For Ti (P6/mmm), a density of 4.874 g/cm³ is wanted, with a tolerance of 0.010 g/cm³. The biaxial strain in the (11-20) plane is changed from run to run, and the density is calculated each time with PBEsol in VASP 6.6.1. Runs are restricted to a fixed set of settings, namely -1.6, -0.8, 0, +0.8 and +1.6 %.

First, the calculation is run at 0 %, giving 4.830 g/cm³. The result obtained so far is too low. This can be corrected by using the fact that stretching a crystal usually lowers its density. On that basis -1.6 % is chosen, giving 4.928 g/cm³. If a straight line is drawn through the last two results, the target is reached at about -0.72 %. The run is made at the nearest available setting, -0.8 %, and gives 4.879 g/cm³. The difference from the target, 4.874 g/cm³, is now within the tolerance, so the search can be ended.